Here the task is to find the share of In replaced by Al that brings the lattice parameter a of InSe (rock salt) to 5.453 Å, with a tolerance of 0.020 Å. The runs are done with PBEsol in SIESTA. The runs I have available cover 0, 25, 50, 75 and 100 % and nothing in between.

At 50 % I obtain 5.694 Å. That is too high, and a single run does not tell me which way to go, so I try 100 % next. This gives 5.454 Å. This is near enough to 5.453 Å, and the search is finished.